Target: a density of 11.998 g/cm³ for Pd (fcc), to within 0.008 g/cm³, by varying the biaxial strain in the (001) plane. Calculations were done with r2SCAN in the unnamed plane-wave code. We can carry out calculations at -3, -2, -1 and 0 %, and at no other settings.

A first calculation at 0 % yields 11.841 g/cm³. So far the result is too low, and stretching a crystal usually lowers its density. That points to −1 %, which gives 11.891 g/cm³. Linearly, the target should lie near −3.1 %. The closest setting available is −3 %, and it gives 12.003 g/cm³. That meets the tolerance, and the search finishes after three runs.